Here the aim is to adjust the pressure until the mean nearest-neighbour distance of CrSi2 (P6_222) comes within 0.0010 Å of 2.4405 Å. Each run is a calculation with PET-OMAD-S in UPET. Only the settings 0, 1.5, 3 and 4.5 GPa are available for the calculations.

The first run, at 1.5 GPa, gives 2.4481 Å. Our result is too high, and we use what is known to decide the next step. As pressure usually brings the atoms closer together, the appropriate setting is 4.5 GPa. With it we obtain 2.4373 Å. A straight line through the last two results reaches the target at about 3.6 GPa. The nearest available setting is 3 GPa, which gives 2.4426 Å. No available setting gives a result within the tolerance. The neighbouring settings 3 GPa and 4.5 GPa give results on either side of the target of 2.4405 Å, yet both miss it. Of these, 3 GPa comes closest, with 2.4426 Å. Interpolating linearly between them, we would expect the target at about 3.6 GPa.